The task is to find the biaxial strain in the (0001) plane at which the minimum direct gap of AlGa2As3 (P3m1) reaches 1.309 eV, within 0.010 eV. This is determined by calculations with rSCAN in GPAW. The calculations were performed on structures previously relaxed with PBEsol. Runs are limited to -2.25, -1.5, -0.75 and 0 %.

The first run, at 0 %, gives 1.230 eV. The first run used a setting at one end of the range, and its result was too low. Only settings on one side of it remain, so −1.5 % is run next. It gives 1.375 eV. A straight line through the last two runs reaches the target at about −0.82 %. The nearest available setting is −0.75 %, which gives 1.309 eV. This meets the target of 1.309 eV within the tolerance, and the search stops here.